### Adjustment of biaxial strain in the (11-20) plane to reach a specified Young's modulus for BP (wurtzite)

This search addresses the biaxial strain in the (11-20) plane at which BP (wurtzite) attains a Young's modulus of 408.61 GPa (tolerance 2.00 GPa), using Quantum ESPRESSO 7.5 at the PBEsol level. Runs could be performed at -3.6, -2.4, -1.2 and 0 % only.

A value of 371.76 GPa results from the initial calculation at 0 %. The value from the first run at an extreme setting was found to be too low, which left settings on one side only. −2.4 % was taken next and gave 399.95 GPa.

From a straight line through the two most recent results, the target is expected at about −3.1 %. At −3.6 %, the nearest available setting, 407.42 GPa is obtained. The tolerance is therefore satisfied, and the search was completed after three runs.